We screen 11 crystals that contain tantalum for an elastic constant C11 of 537.57 GPa, allowing 9.00 GPa, with sequential PET-OMat-S calculations in UPET.

Earlier calculations give the following values of formation energy for the candidates.

```
candidate         formation energy (eV/atom)
TaW6 (R-3)                             -0.05
TaNbGe (I4/mmm)                        -0.30
Ta3NbC4 (P4/mmm)                       -0.61
Ta2Mo3 (R-3m)                          -0.16
Ta2VC3 (I4/mmm)                        -0.56
TaNb2C3 (P-3m1)                        -0.56
Ti2TaW5 (I4/mmm)                       -0.02
ZrTa2N3 (P-6)                          -1.35
TaWC (P3m1)                            -0.36
Ta6VSiC4 (P-6m2)                       -0.49
TaMoB4 (P-6m2)                         -0.51
```

The choice of candidates follows a trend seen in earlier results for crystals that contain tantalum. In these, a higher formation energy usually comes with a lower elastic constant C11.

For TaWC, the first candidate, the calculation gives 446.88 GPa. Since the result is too low, the next candidate has a lower formation energy. Ta2VC3 (-0.56 eV/atom) gives 563.21 GPa. A linear estimate from the last two results places the target near a formation energy of -0.52 eV/atom. The nearest remaining candidate, TaMoB4 with -0.51 eV/atom, yields 532.29 GPa. This crystal fulfils the criterion, which concludes the search.